The aim is to find, among 9 crystals that contain oxygen, a crystal whose minimum direct gap is 1.20 eV to within 0.10 eV. Candidates were calculated one after another using PBE+D3(BJ) in SIESTA 5.4.2. The crystal structures used here had previously been relaxed with PBEsol. The mean atomic mass is available for all candidates and is tabulated here.

```
candidate  structure  mean atomic mass (u)
Al4SnO8         C2/m                    27
MgZnSi2O6         R3                    24
Mg2SiGeO6         Cc                    25
Na4PbO4          P-1                    40
CuAgO           Cmcm                    62
Al4O5           Cmcm                    21
SiO2          P6_222                    20
In2O3           R-3c                    56
Ca2Mg2OF6       Pmmn                    24
```

The selection is guided by earlier results for crystals that contain oxygen: in these, a higher mean atomic mass mostly goes with a smaller minimum direct gap.

The value obtained for CuAgO, the starting candidate, is 1.00 eV. As the result falls short of the target, the search moves to a lower mean atomic mass. The next candidate, In2O3 (56 u), yields 1.21 eV. The result falls within the tolerance, so this crystal is the one that was looked for, and the search ends after two runs.